The aim here is to find the pressure at which Al2B3P2N3 (Cm) attains a change in volume per atom of -6.674 %, to within 0.300 %. The change in volume per atom is computed with r2SCAN in the unnamed code. Calculations are available only at the following settings: 5, 10, 15 and 20 GPa.

Starting at 20 GPa, the result is -8.396 %.

With the extreme setting already giving too low a value, the search can only proceed in one direction. The next run therefore uses 15 GPa, and the value it gives is -6.591 %.

This meets the target of -6.674 % within the tolerance, which concludes the search after two runs.

Interpolated between the runs, the setting for exactly -6.674 % is about 15.23 GPa.